### Setting the mean nearest-neighbour distance of AlAgO2 (R-3m) by variation of share of Al replaced by Ga

The aim was to find the share of Al replaced by Ga at which the mean nearest-neighbour distance of AlAgO2 (R-3m) reached 1.996 Å, within 0.001 Å. This was determined by calculations with MACE-MPA-0 in MACE 0.3.16. Runs were possible only at the following settings: 0, 33.3, 66.7 and 100 %.

The initial setting was 66.7 %, for which 2.006 Å was obtained. The value was above the target. To establish the direction of change, a second run was made at 100 %, and it gave 2.052 Å.

Since the previous step moved away from the target, the setting was changed to 33.3 %, on the opposite side. The result was 1.999 Å. Continuing in the same direction, the next calculation was carried out at 0 % and gave 1.994 Å. The search therefore found no suitable setting. Of the two neighbouring settings 0 % and 33.3 %, whose results lay on either side of the target of 1.996 Å, 0 % was closer, with 1.994 Å. Linear interpolation gave an estimate of about 13 %.

Every run mentioned above appears in the following table, arranged in the order of execution.

```
share replaced (%)  mean nearest-neighbour distance (Å)
66.7                                              2.006
100                                               2.052
33.3                                              1.999
0                                                 1.994
```